## Search among crystals that contain chlorine for a given refractive index

Sought: a crystal, out of 10 crystals that contain chlorine, whose refractive index is within 0.030 of 1.864. Method: PBE+D3(BJ). Program: VASP 6.6.1. One candidate per run. The minimum direct gap of each candidate, known from earlier calculations, is listed below.

```
candidate            minimum direct gap (eV)
BaCl2 (P-62m)                           4.56
Bi2BrClO2 (Imma)                        2.62
Cs2CaH2Cl2 (P4/mmm)                     3.85
AuCl (P4_2/ncm)                         1.87
CdCl2 (R-3m)                            3.62
GaSbI3Cl3 (P3)                          1.81
Al2Se2BrCl (Pmm2)                       1.46
RbKCl2 (P4/mmm)                         5.04
CaMgCl4 (P2/m)                          4.98
CsCl (rock salt)                        4.97
```

In earlier results for crystals that contain chlorine, minimum direct gap and refractive index mostly move in opposite directions, with a larger minimum direct gap corresponding to a lower refractive index. Candidates are chosen accordingly.

The first candidate is BaCl2. Its refractive index comes out as 1.816. This is too low, so a crystal with a smaller minimum direct gap is next: Cs2CaH2Cl2, with a minimum direct gap of 3.85 eV. It gives 1.637. With Cs2CaH2Cl2, the result moved away from the target instead of toward it. The minimum direct gap alone does not decide, and the search is continued. Since the result falls short of the target, the search turns to Bi2BrClO2, whose minimum direct gap is smaller, at 2.62 eV. Its result is 2.536. A straight line through the previous two results gives a minimum direct gap of about 3.54 eV for the target. Next is CdCl2 (3.62 eV), the nearest remaining, with 1.863. This is within the tolerance of the target, so this crystal is the one sought.